# Selecting a crystal by density from a set of crystals that contain mercury

Using MS2 calculations in GPAW 26.7.0, one crystal at a time, we look among 15 crystals that contain mercury for a density of 5.84 g/cm³, within 0.20 g/cm³. The mean atomic mass is already known for every candidate and is listed in the table below.

| candidate | structure | mean atomic mass (u) |
|---|---|---|
| HgSe | rock salt | 139.8 |
| Cd2HgSeS2 | P3m1 | 94.8 |
| BaHg | CsCl type | 169.0 |
| HgTe | zinc blende | 164.1 |
| Hg3Te2Se | P3m1 | 156.0 |
| Hg4TeSeS2 | Cm | 134.1 |
| HgSe | zinc blende | 139.8 |
| ZnCdHgTe3 | P3m1 | 126.9 |
| HgF2 | fluorite | 79.5 |
| Cd5HgS6 | Pm | 79.6 |
| Zn3Cd2HgS6 | Pm | 67.8 |
| MgHgS2 | P-4m2 | 72.3 |
| SrHg | CsCl type | 144.1 |
| Zn5HgS6 | Pm | 60.0 |
| Li3Hg | Fm-3m | 55.4 |

Among crystals that contain mercury, earlier results show that a higher mean atomic mass mostly goes with a higher density. This trend helps us decide which candidate to try next. For Zn5HgS6, our first candidate, the result is 4.83 g/cm³. Since the result is too low, we choose Cd5HgS6, whose mean atomic mass of 79.6 u is higher. The calculation gives 5.19 g/cm³. A straight line through the last two results puts the target at a mean atomic mass of about 115.0 u. Of the candidates left, ZnCdHgTe3 comes nearest with 126.9 u, and it gives 6.57 g/cm³. From a linear estimate through the last two results, the target should lie at a mean atomic mass near 101.9 u. Of the candidates still open, Cd2HgSeS2 at 94.8 u is nearest. It gives 5.92 g/cm³. This is the crystal we were looking for, and it took four runs to find it.